**Finding the biaxial strain in the (0001) plane that gives Co3Cu (P-6m2) a set density**

VASP calculations with PBEsol guide the search. The target is a density of 9.316 g/cm³ for Co3Cu (P-6m2), within 0.020 g/cm³. We vary the biaxial strain in the (0001) plane. The runs exist for -1.6, -0.8, 0, +0.8 and +1.6 %, and for no other settings.

At +1.6 % the calculation gives 9.218 g/cm³. Here stretching a crystal usually lowers its density. Our result is too low, so +0.8 % is the sensible next step. It yields 9.317 g/cm³. The result is within the tolerance, so no further run is needed.